Take 10 crystals that contain terbium. We look for an elastic constant C12 of 36 GPa, with a tolerance of 4 GPa. We calculate one crystal after another with PET-OMat-S in UPET 0.3.1.

Earlier calculations already give the volume per atom for each candidate. The table shows them.

```
candidate        structure  volume per atom (Å³)
TbBi             rock salt                  32.1
TbO              rock salt                  14.2
TbYGa4              P6/mmm                  21.2
TbYZn4              P6/mmm                  20.5
TbN              rock salt                  15.1
TbYZr2Cu4Ru4          P3m1                  16.7
TbGaAg2            Heusler                  20.0
TbLuTe2               R-3m                  28.5
TbNiSb        half-Heusler                  21.5
TbCoAgB2             I-4m2                  12.9
```

Earlier results for crystals that contain terbium show a trend. Those with a larger volume per atom mostly have a lower elastic constant C12. We use this to guide the choice.

The first candidate is TbYGa4. Its elastic constant C12 comes out at 46 GPa. Above target. We go to TbLuTe2, with its larger volume per atom of 28.5 Å³, and get 37 GPa. This is close enough to 36 GPa. So this crystal is the one we wanted.